To find the biaxial strain in the (001) plane at which LiNbO3 (Pna2_1) has a minimum direct gap of 2.972 eV (within 0.020 eV), I did a series of PBEsol runs with SIESTA. The set-up only allows runs at -1.2, 0, +1.2 and +2.4 %, so I can't check any intermediate values.

At 0 %, the starting point, the result was 3.038 eV.

Since the result is above the target and one run says nothing about the direction, I ran a second calculation at +1.2 %, which came to 2.961 eV.

That falls within the tolerance, so no further runs were needed.

Interpolating between the runs, exactly 2.972 eV would be reached at about +1.03 %.